Which of 12 crystals of space group P3m1 that contain selenium attains a formation energy of -0.470 eV/atom, within a tolerance of 0.030 eV/atom? Candidates are calculated in turn, at the PBEsol level in SIESTA 5.4.2.

For each candidate, the mean atomic mass is available beforehand, as shown below.

| candidate | mean atomic mass (u) |
|---|---|
| Cd6TeSe4S | 96 |
| HgCdSe2 | 118 |
| MgCd5SeS5 | 69 |
| HgSnPbSe3 | 127 |
| LiInTeSe | 82 |
| Hg6TeSe4S | 140 |
| Zn2CdHgSe4 | 95 |
| Mg3Te2Se | 68 |
| Mg6TeSe4S | 52 |
| Zn2Hg2Te2SeS | 112 |
| Zn6TeSe4S | 72 |
| Ba3Te2Se | 124 |

For crystals of space group P3m1 that contain selenium, previous results indicate that the formation energy tends to be higher when the mean atomic mass is higher. This tendency informs which candidate is tried. The calculation for HgCdSe2, the first candidate, yields -0.402 eV/atom. The next candidate, Zn2Hg2Te2SeS, has a lower mean atomic mass, namely 112 u, since the last result was too high. Its value is -0.308 eV/atom. The result for Zn2Hg2Te2SeS has moved away from the target, contrary to the rule of thumb, so the mean atomic mass is evidently not all that matters. The search continues nonetheless. To lower the result, a candidate with a lower mean atomic mass is needed, and Zn2CdHgSe4 (95 u) is calculated next, giving -0.469 eV/atom. As the value lies within the tolerance of the target, this crystal is the one sought, found after three runs.